For TaNi3Si3Ge (Pm) I wanted the biaxial strain in the (001) plane at which the mean nearest-neighbour distance reaches 2.3931 Å, within 0.0009 Å. I searched for it with PBE calculations in SIESTA. The settings are limited to -0.75, 0, +0.75 and +1.5 %, so any run has to use one of them.

The first run, at 0 %, gave 2.3877 Å. The value so far is too low. Since stretching a crystal usually moves its atoms apart, I moved to +1.5 %, which gave 2.3995 Å. Following a straight line through the last two runs leads to about +0.69 %. The nearest available setting, +0.75 %, gave 2.3928 Å. Since this lies within the tolerance, no further runs were needed. The search took three runs in total.